The aim is a density of 8.149 g/cm³ for AlGaAg2O4 (C2/m), with a tolerance of 0.040 g/cm³. The required pressure is located by a series of PET-OMAD-S+D3(BJ) calculations in UPET. The settings considered here are restricted to 0, 5, 10, 15 and 20 GPa.

Starting at 0 GPa, the calculation gives 7.396 g/cm³. It is known that pressure raises the density. With the current value too low, the calculation was therefore repeated at 5 GPa, which yielded 7.614 g/cm³.

From a straight line through the two most recent results, the target is expected at about 17.3 GPa. The run is made at 15 GPa, the nearest available setting, and gives 7.995 g/cm³. A straight line through the last two runs reaches the target at about 19.0 GPa. The nearest available setting, 20 GPa, gives 8.164 g/cm³. This lies within the tolerance, and the search was concluded after four runs.

A complete list of the runs, arranged chronologically, is given in the following table.

| pressure (GPa) | density (g/cm³) |
|---|---|
| 0 | 7.396 |
| 5 | 7.614 |
| 15 | 7.995 |
| 20 | 8.164 |